### Which volume per atom gives CuF (CsCl type) the pressure we want?

The goal is to find the volume per atom that brings the pressure of CuF (CsCl type) to -0.4 GPa, with a tolerance of 0.6 GPa. Each run is an r2SCAN calculation in VASP. Keep in mind that runs exist for 9.652, 9.96, 10.268 and 10.576 Å³ only.

The first run, at 9.96 Å³, gives 3.8 GPa. At this point the result is too high, and a smaller volume means a higher pressure. The search therefore continues with 10.268 Å³, which yields -0.1 GPa. That is close enough to the target of -0.4 GPa, and we stop after two runs.